Using PBE in VASP, we go through 9 films with (001) faces that contain silicon one by one, looking for a work function of 3.62 eV within 0.05 eV. From earlier calculations, the mean nearest-neighbour distance is already known for every candidate:

```
candidate        crystal structure                     film  mean nearest-neighbour distance (Å)
PdSi(001)                   P4/nmm                    5.0 Å                                 2.46
HfPtSi(001)                   Pnma                    3.8 Å                                 2.49
TiSi2(001)                       –   7 Å, Si at the surface                                 2.47
CoPtSi2(001)                  P2_1                    4.8 Å                                 2.35
Ni4Si2GeSn(001)                  –  12 Å, Sn at the surface                                 2.33
WSi2(001)                   I4/mmm                    3.9 Å                                 2.53
Ni4PtSi5(001)                    –  11 Å, Pt at the surface                                 2.37
TiSiGe(001)                   C2/c                    4.4 Å                                 2.53
LaMnSi2(001)                  Cmcm                    8.1 Å                                 2.54
```

Past results for films with (001) faces that contain silicon point the way: a larger mean nearest-neighbour distance has mostly come with a smaller work function, and the choice follows from that.

First up is Ni4PtSi5(001), with a work function of 4.83 eV. Being too high, this points towards a larger mean nearest-neighbour distance. The candidate LaMnSi2(001), with a mean nearest-neighbour distance of 2.54 Å, gives 3.59 eV. That matches the target of 3.62 eV, and the search ends after two runs.